### Which of the crystals that contain zinc comes closest to the wanted transverse speed of sound

The goal is a crystal with a transverse speed of sound of 1.591 km/s, within 0.040 km/s, from among 10 crystals that contain zinc. Each candidate is computed separately using MACE-MPA-0 in MACE 0.3.16. Values of the volume per atom from earlier calculations are given below for all candidates.

```
candidate,structure,volume per atom (Å³)
Zn6Te5O,P31m,25.669
MgZnCd2Se4,I-4,27.668
ZnCd2HgSe4,Pm,28.670
TbZn2Ga,Heusler,18.324
MgZnCd2Sn4O12,R3,12.583
MgZn4CdO6,Cmmm,10.764
Zn5SeS4,R3m,20.881
ZnAg2SnS4,Ama2,23.648
Ba4ZnCu2HgO8,I4/mmm,18.488
Zn3HgSe2S2,P3m1,23.634
```

The choice is guided by earlier results for crystals that contain zinc. In these, a larger volume per atom mostly accompanies a lower transverse speed of sound.

For the first candidate, Ba4ZnCu2HgO8, the calculated transverse speed of sound is 2.011 km/s. The value lies above the target. Next comes ZnAg2SnS4, which has a larger volume per atom, namely 23.648 Å³, and gives 1.764 km/s. The last two results, taken on a straight line, point to a volume per atom near 27.262 Å³. The next candidate is therefore MgZnCd2Se4, at 27.668 Å³, which gives 1.876 km/s. The value for MgZnCd2Se4 went against the rule of thumb, away from the target. This shows that the volume per atom does not account for everything. The search carries on. Since the value is too high, the search moves to a larger volume per atom. ZnCd2HgSe4, with 28.670 Å³, gives 1.607 km/s. ZnCd2HgSe4 meets the target with 1.607 km/s.